In this exercise we ask at which share of Se replaced by As the lattice parameter c of Ge2Se3S (C2) reaches 5.713 Å, within 0.010 Å. We answer it with PBE calculations in the unnamed code. For this exercise, a calculation can be done at 0, 4.17, 8.33 and 16.67 %, but not in between or beyond these values.

Run one is at 4.17 % and yields 5.917 Å.

That is too high. From one run we cannot tell which way to go, so we try 0 % next. It gives 5.953 Å.

The direction was wrong, so the next setting is 8.33 %, on the other side. The result is 5.873 Å.

Since the last change went the right way but not far enough, the next setting is 16.67 %. It gives 5.717 Å.

The result falls within the tolerance, so the search is finished after four runs.